Using UPET with PET-OMAD-S, the longitudinal speed of sound is calculated for one of 13 crystals that contain niobium after another, until one comes within 0.10 km/s of 5.77 km/s. Here are the candidates together with their volume per atom, as found in earlier calculations.

| candidate | structure | volume per atom (Å³) |
|---|---|---|
| Nb6B3C | Amm2 | 12.20 |
| Ta2Nb4C3 | P-3m1 | 13.75 |
| TaNbSi2 | R-3m | 16.59 |
| TaNbP2 | P4/mmm | 15.85 |
| TiNbGe2 | Cmmm | 16.12 |
| NbMo2 | CdI2 type | 15.96 |
| HfNbAl6 | Cmmm | 16.29 |
| KNbS2 | P6_3/mmc | 19.52 |
| Ti2NbCN2 | Amm2 | 9.93 |
| Ta3Nb3P4N2 | C2 | 13.99 |
| ZrNbCN | P4/mmm | 11.49 |
| NbAlC2 | P6_3mc | 13.04 |
| ZrNb2MoN4 | P-6m2 | 10.56 |

As a guide, earlier results show that crystals that contain niobium with a larger volume per atom mostly have a lower longitudinal speed of sound. The first candidate is NbAlC2, and its longitudinal speed of sound comes out as 6.94 km/s. Too high. Moving to a larger volume per atom, the next choice is NbMo2 (15.96 Å³), which yields 5.73 km/s. The result falls within the tolerance, so this crystal is the answer and no more candidates need checking.